For Si6SnC7 (R3m), the task is to find the strain along [11-20] under uniaxial stress at which the effective hole mass comes to 1.70 mₑ, give or take 0.01 mₑ. The runs were done with GFN1-xTB in tblite. For the crystal structures, a relaxation with another method, PBE, was done first. Since the calculations can only be done at -1.5, 0, +1.5 and +3 %, the question really comes down to which of these settings gets closest.

I started at +3 %, which gives 1.76 mₑ. Starting at an extreme setting has a useful consequence here: the value was too high, so every remaining candidate lies on the same side. The next run used +1.5 % and returned 1.70 mₑ. That is close enough to 1.70 mₑ, so no further runs were needed.